Exercise: at which pressure does the lattice parameter a of HfRh3 (Cu3Au type) reach 3.8032 Å, within 0.0040 Å? We answer this with calculations using PBEsol in VASP 6.6.1. Only the following settings can be computed: 0, 5, 10, 15 and 20 GPa.

First, a run at 0 GPa. This gives 3.8885 Å. The value so far is too high. We know that pressure usually shortens the lattice parameters. So the next setting is 10 GPa, on the side this points to. It gives 3.8410 Å. The last two runs define a straight line. On it, the target lies at roughly 18.0 GPa. The closest setting we can use is 20 GPa, which gives 3.8007 Å. This is within the tolerance, so the search ends.